### Mean nearest-neighbour distance of Sc3Al2N5 (R-3m) as a function of biaxial strain in the (0001) plane

This section determines the biaxial strain in the (0001) plane at which the mean nearest-neighbour distance of Sc3Al2N5 (R-3m) reaches 2.0903 Å, within 0.0040 Å, using PBEsol calculations in Quantum ESPRESSO. Runs can be carried out at -4.5, -3, -1.5 and 0 %, and at no other setting.

The opening run is made at −1.5 % and gives 2.1181 Å. Physical reasoning fixes the next step. The present value is too high, and stretching a crystal usually moves its atoms apart, so the search continues with −4.5 %, giving 2.0820 Å. The target lies between the results at −4.5 % and −1.5 %, so the next run is made at −3 %, between them. It gives 2.1000 Å. The search concludes without success. The target of 2.0903 Å lies between the values for the adjacent settings −4.5 % and −3 %, and both miss it by more than the tolerance. The closer value, 2.0820 Å, belongs to −4.5 %. A linear estimate puts the required setting at about −3.8 %.